# On the biaxial strain in the (0001) plane required for a target mean nearest-neighbour distance in ScAlGa2O6 (R3)

The question addressed here is at which biaxial strain in the (0001) plane the mean nearest-neighbour distance of ScAlGa2O6 (R3) equals 1.9210 Å to within 0.0030 Å. Calculations with MACE-MPA-0 in MACE are used to answer it. The available runs are restricted to the settings -3, -1.5, 0, +1.5 and +3 %.

A first calculation at 0 % gives 1.9344 Å.

As the current value is too high and stretching a crystal usually moves its atoms apart, the search moves to -1.5 %. The result there is 1.9200 Å. With this result the target of 1.9210 Å is met within the tolerance, and the search ends.